### Target band gap in crystals that contain cadmium: a candidate search

Which of 10 crystals that contain cadmium has a band gap of 0.752 eV, within 0.080 eV? This was determined by calculating the band gap of one candidate at a time in VASP 6.6.1 with PBEsol.

Earlier calculations provide formation energy for all candidates, as summarised below.

| candidate | structure | formation energy (eV/atom) |
|---|---|---|
| Sc2CdO4 | spinel | -2.9235 |
| CaCdSn2 | Amm2 | -0.2841 |
| K4CdAs2 | R-3m | -0.3915 |
| Cd2CuAg3Sn2Se8 | C2 | -0.3001 |
| Mg2ZnCdO4 | P4/mmm | -1.9164 |
| CdWSe4 | Pnc2 | -0.1744 |
| MgGa3InCdO8 | R3m | -1.9072 |
| ScVCd | I4mm | 0.1315 |
| Zn2CdTeSe2 | Imm2 | -0.3204 |
| RbCdBr3 | cubic perovskite | -1.3196 |

Since earlier results for crystals that contain cadmium show that a smaller band gap is mostly found together with a higher formation energy, the candidates were chosen accordingly.

1. A first calculation for ScVCd yields 0.000 eV.
2. To bring the result up, K4CdAs2 was tried, having a lower formation energy of -0.3915 eV/atom. It gives 0.642 eV.
3. As the result is below the target, RbCdBr3 was chosen next for its lower formation energy (-1.3196 eV/atom). This gives 0.698 eV.

With the target of 0.752 eV matched within tolerance, the search ends at this crystal after three runs.